### Strain along [001] under uniaxial stress as a route to a target uniaxial stress in Co3PdB2 (Fmm2)

At which strain along [001] under uniaxial stress does the uniaxial stress of Co3PdB2 (Fmm2) reach 5.87 GPa, within 0.70 GPa? Calculations with PBEsol in VASP answer this. Runs could be performed at -3, -1.5, +1.5 and +3 % and at no other settings.

A first calculation at +1.5 % gives 3.41 GPa.
The value so far was too low. Since more stretching needs more tensile stress, the next run moved to +3 %, which gave 6.21 GPa.
Since this is within the tolerance of the target value, the search was complete after two runs.